Adjustment of the pressure for a chosen density of Ba2TiTaO6 (Fm-3m)

This section determines the pressure at which Ba2TiTaO6 (Fm-3m) has a density of 7.563 g/cm³, to within 0.009 g/cm³, using r2SCAN calculations in GPAW 26.7.0. I could run the calculations only at the following settings: 0, 1.5, 3 and 4.5 GPa.

The starting point was 0 GPa, where the value came out as 7.442 g/cm³. It is known that pressure raises the density. Because the current value was too low, this pointed to 1.5 GPa as the next setting, and the run there gave 7.504 g/cm³. The last two runs, joined by a straight line, point to about 2.9 GPa. I therefore calculated at 3 GPa and obtained 7.564 g/cm³. Since this value lies within the tolerance, no further runs were needed, and the search took three runs in total.